Objective: one of 8 crystals of space group I-4m2 that contain oxygen with an effective electron mass of 1.24 mₑ, to within 0.05 mₑ. Method: LDA in GPAW 26.7.0, one candidate per run. All structures had been relaxed with PBEsol prior to these calculations.

Earlier calculations give the band gap of each candidate:

| candidate | band gap (eV) |
|---|---|
| BaCu4PbO4 | 1.40 |
| NbInGe2O8 | 3.11 |
| YTaGe2O8 | 3.58 |
| YTaSiGeO8 | 3.41 |
| NbInSiGeO8 | 2.89 |
| ZrSi2GeO8 | 1.26 |
| BaCaCu4O4 | 1.56 |
| YTaSi2O8 | 3.38 |

For crystals of space group I-4m2 that contain oxygen, a larger effective electron mass is mostly found together with a larger band gap, according to earlier results. Candidates are chosen accordingly.

For YTaGe2O8, the first candidate, the calculated effective electron mass is 1.51 mₑ.

Since the result is too high, the next candidate has a smaller band gap. NbInGe2O8, with 3.11 eV, gives 1.27 mₑ.

This crystal meets the criterion. The search ends after two runs.